### Screening of films with (10-10) faces for a chosen value of the surface energy

I ask which of 11 films with (10-10) faces has a surface energy of 0.50 J/m², within 0.10 J/m², and calculate the surface energy one candidate at a time with PBE in GPAW. The mean nearest-neighbour distance of each candidate is known from earlier calculations and is listed in the table below.

```
candidate       crystal structure    film  mean nearest-neighbour distance (Å)
BaLiBi(10-10)               P-62m   7.3 Å                                 3.20
AlAs(10-10)              wurtzite   7.0 Å                                 2.43
ZnTe(10-10)              wurtzite  15.1 Å                                 2.63
CdTe(10-10)              wurtzite   8.1 Å                                 2.78
PbS(10-10)                 P6_3mc   7.1 Å                                 2.77
WAs(10-10)               wurtzite   5.2 Å                                 2.53
Ti3CN2(10-10)               P-3m1  10.5 Å                                 2.02
GaInBiI(10-10)             P6_3mc  13.2 Å                                 2.96
TiTaB2(10-10)                R-3m   5.6 Å                                 2.08
SiC(10-10)              NiAs type   7.5 Å                                 2.00
FeSi(10-10)             NiAs type   4.8 Å                                 2.31
```

For films with (10-10) faces, earlier results indicate that the surface energy is mostly lower where the mean nearest-neighbour distance is larger. This guides my choice. The first candidate is PbS(10-10), for which I obtain 0.23 J/m². Since the value is too low, the next candidate should have a smaller mean nearest-neighbour distance. I take ZnTe(10-10) (2.63 Å), which yields 0.22 J/m². Against expectation, ZnTe(10-10) moves the result away from the target. The mean nearest-neighbour distance clearly does not tell the whole story. With the result below the target, I move to WAs(10-10), whose mean nearest-neighbour distance of 2.53 Å is smaller. The calculation gives 0.56 J/m². This crystal is the one sought, as its value is close enough to 0.50 J/m² to meet the tolerance.